Biaxial strain in the (0001) plane needed for a given strain normal to the plane in Cd4TeSe2S (P3m1)

At what biaxial strain in the (0001) plane does the strain normal to the plane of Cd4TeSe2S (P3m1) come to 1.295 %, within a tolerance of 0.100 %? Calculations with PBE in GPAW are used to find out. For this question the available runs cover -1.5, -0.75, +0.75 and +1.5 % only.

The first run, at -0.75 %, gives 0.646 %. The value so far is too low, and since a crystal that is stretched in a plane usually gets thinner across it, the next setting to try is -1.5 %, which gives 1.300 %. The result lies within the allowed deviation from the target, so the search ends after two runs. An interpolation between the runs places the exact value of 1.295 % at roughly -1.494 %.